Using PET-OMat-S in UPET, I searched for the strain along [100] under uniaxial stress at which FeCo (Cmmm) has a density of 8.30 g/cm³, with a tolerance of 0.01 g/cm³. It should be said that runs could only be carried out at 0, +1.5, +3 and +4.5 %, and no intermediate settings were considered.

A first run was made at +4.5 %, and the result is 8.28 g/cm³. It is known that stretching a crystal usually lowers its density. As the result up to this point was too low, this pointed towards +1.5 %, which gave 8.33 g/cm³. A linear estimate from the last two runs puts the target at roughly +3.3 %, so the next run was at +3 %, the closest setting available. It gives 8.30 g/cm³. As this falls within the tolerance, no further runs were needed.